For ThGeSe (I4/mmm), the uniaxial stress is to be brought to -1.4 GPa, within 0.3 GPa, by choice of strain along [100] under uniaxial stress. Each run is a calculation with r2SCAN in VASP. Only the following settings are available for calculation: -2.4, -1.2, +1.2 and +2.4 %.

A first calculation at -2.4 % returns -3.3 GPa. With the value too low, the next setting is chosen on the side indicated by physics: more stretching needs more tensile stress. This gives +1.2 %, with the result 1.6 GPa. The linear estimate from the last two runs is about -1.0 %. The next run is at the nearest setting, -1.2 %, and gives -1.6 GPa. This meets the target -1.4 GPa within the tolerance. The search ends, having taken three runs.